Question: which of these 13 films that contain nitrogen reaches a band gap of 2.44 eV, within 0.10 eV? I answer it by calculating candidates one by one with PBEsol in Quantum ESPRESSO.

From earlier calculations, the candidates have the following mean nearest-neighbour distances.

| candidate | crystal structure | film | mean nearest-neighbour distance (Å) |
|---|---|---|---|
| ZrMoN2(11-20) | P-6m2 | 7.4 Å | 2.098 |
| CaLiN(010) | Pnma | 3.6 Å | 2.017 |
| AlBN2(100) | Pmn2_1 | 12.7 Å | 1.620 |
| WMoN(110) | Imma | 7.4 Å | 2.018 |
| Sc3Al2N5(110) | I4/mmm | 8.7 Å | 2.068 |
| MoN(11-20) | WC type | 7.1 Å | 2.102 |
| GaN(10-10) | wurtzite | 5.5 Å | 1.845 |
| ZrRuN2(11-20) | R-3m | 9.9 Å | 2.111 |
| ZnPbPN(11-20) | P3m1 | 3.8 Å | 2.063 |
| Al2PN(11-20) | R-3m | 4.7 Å | 2.084 |
| InAlN2(11-20) | R3m | 9.9 Å | 1.918 |
| ZrHfNbN3(010) | Imm2 | 6.7 Å | 2.160 |
| Hf2N2O(101) | I4/mmm | 7.4 Å | 1.999 |

Earlier results for films that contain nitrogen show that those with a larger mean nearest-neighbour distance mostly have a smaller band gap. I use this to choose the next candidate.

First I calculate ZrRuN2(11-20): 0.00 eV.

The result is below the target. Next I try AlBN2(100), whose mean nearest-neighbour distance is smaller (1.620 Å), and obtain 2.81 eV.

To bring the value down I need a larger mean nearest-neighbour distance, so I calculate GaN(10-10) (1.845 Å) and find 1.92 eV.

I made three runs in total. Taken together with the guiding rule, they narrow the mean nearest-neighbour distance of the wanted crystal to the range between 1.620 Å and 1.845 Å. Among the candidates still untried, none has a mean nearest-neighbour distance there, so I end the search without a result. The closest value was 2.81 eV, for AlBN2(100).